Problem: at which biaxial strain in the (001) plane does the Fermi velocity of LaMnAu2 (P4/mmm) reach 4.585 ×10⁵ m/s, within 0.020 ×10⁵ m/s? Calculations with PBEsol in GPAW answer this. At settings other than -1, 0, +1 and +2 %, no runs are possible.

At 0 %, the first run gives 4.437 ×10⁵ m/s.

Too low so far. A second run at −1 %, needed to see the direction, gives 4.578 ×10⁵ m/s. The search therefore ends here, after two runs, with a result close enough to 4.585 ×10⁵ m/s.